## Finding the pressure at which YTaO4 (P-4m2) reaches a target lattice parameter a

Calculations with AM05 in SIESTA 5.4.2 are used to find the pressure at which the lattice parameter a of YTaO4 (P-4m2) equals 3.543 Å within 0.003 Å. Only the settings 0, 3, 6 and 12 GPa are available for calculation, and no values in between can be run.

The search begins at 0 GPa, with a result of 3.558 Å. It is known that pressure usually shortens the lattice parameters. Because the current value is too high, the next run used 6 GPa and obtained 3.531 Å.

A straight line through the last two runs reaches the target at about 3.3 GPa. The nearest available setting, 3 GPa, gives 3.544 Å. That result is within the tolerance, and the search stops after three runs.